At which share of Zn replaced by Hg does the volume per atom of ZnSe (wurtzite) reach 27.8 Å³, within 0.3 Å³? r2SCAN calculations in the unnamed plane-wave code answer this. You can run the calculation at 0, 25, 50, 75 and 100 %, but at no other setting.

We start at 50 % and obtain 26.0 Å³. The value falls short of the target. To find the direction, a second run is made at 25 %. It gives 24.3 Å³.

A straight line through the last two runs reaches the target near 76 %. The nearest available setting is 75 %, which gives 27.7 Å³. The result is close enough to 27.8 Å³, and the search ends here.